Search over share of S replaced by Se for a target mean nearest-neighbour distance of Nb2PdS6 (single layer)

At which share of S replaced by Se does the mean nearest-neighbour distance of Nb2PdS6 (single layer) come to 2.46 Å, within 0.01 Å? Runs with PBE in Quantum ESPRESSO were made to find out. Only the settings 0, 16.7, 50, 83.3 and 100 % were available for the runs.

The search began at 0 %, which gave 2.42 Å. After the first run at an extreme setting gave a value that was too low, the search was limited to settings on one side. The result for 50 % was 2.46 Å. That met the target of 2.46 Å within the tolerance, so the search stopped.